The aim is to find the biaxial strain in the (0001) plane at which the mean nearest-neighbour distance of Al2AsP (R3m) reaches 2.3892 Å, to within 0.0020 Å. This is answered with PET-OMat-S+D3(BJ) calculations in UPET 0.3.1. Runs may be carried out at -2.4, -1.2, 0, +1.2 and +2.4 %, and at no other settings.

A first calculation at 0 % returns 2.3847 Å.

It is known that stretching a crystal usually moves its atoms apart. With the present value too low, the search therefore moves to +1.2 %, which returns 2.3945 Å.

The target of 2.3892 Å falls between the results for 0 % and +1.2 %, two neighbouring settings, and outside the tolerance of both. The search therefore closes with no setting found. The nearest result is 2.3847 Å, from 0 %, and a straight-line estimate places the target at about +0.6 %.